Among 14 crystals that contain zirconium, a crystal with a formation energy of -1.042 eV/atom, within 0.100 eV/atom, is sought. Candidates are calculated one after the other with HSE06 in VASP 6.6.1.

Below, the candidates are listed together with their volume per atom, known from earlier calculations.

```
candidate      structure  volume per atom (Å³)
Sr2ZrHfO6           I4/m                13.712
ZrO2                Pbcn                12.406
ZrO2            I4_1/amd                14.261
Zr3SnO8             Immm                12.619
ZrGe2SnO6         P4/mmm                13.297
ZrSiS4          I4_1/amd                21.038
ZrS          zinc blende                23.262
ZrPb2O4           I4/mmm                15.655
Zr2HfTiS4O4           C2                18.098
Zr2HfTiS2O6           C2                16.573
ZrS             wurtzite                21.410
CaZrO3            I4/mcm                13.155
Ba2ZrO4           I4/mmm                16.802
MgZrInIr           F-43m                17.793
```

In choosing candidates, use is made of earlier results for crystals that contain zirconium, in which a higher formation energy was mostly found where the volume per atom was larger.

A first calculation was made for ZrO2 (I4_1/amd), giving -3.639 eV/atom. The value is too low. The search moves to a larger volume per atom. For ZrS (zinc blende), with 23.262 Å³, the result is -1.023 eV/atom. This crystal is therefore taken to be the one sought, and the search is concluded after two runs.